The effective hole mass of 10 crystals that contain germanium is calculated one by one with r2SCAN+rVV10 in the unnamed plane-wave code until one comes to 1.4 mₑ within 0.1 mₑ.

Known band gap of the candidates, from earlier calculations:

```
candidate    structure  band gap (eV)
Ga2Ge2O5         P-3m1           0.63
Y2Ge2Te5         P-3m1           1.03
ZnGeSn2O4           Pm           0.49
Si3GeO8           P3m1           5.42
GeSnS2            P4mm           0.34
Sr2ZrGeO6         Amm2           3.18
Zn2GeSnO6           R3           2.60
Zr3TiNi4Ge4      P-43m           0.78
ScGe2SbSe5        P3m1           0.71
BaGeO3             R32           1.41
```

Among crystals that contain germanium, a larger band gap has mostly gone with a larger effective hole mass in earlier results. The choice of the next candidate relies on this, within crystals that contain germanium only. First candidate: Si3GeO8, giving 1.8 mₑ. Above target, so a smaller band gap is needed. Sr2ZrGeO6, at 3.18 eV, gives 1.5 mₑ. With this result the crystal meets the target of 1.4 mₑ, after two runs in all.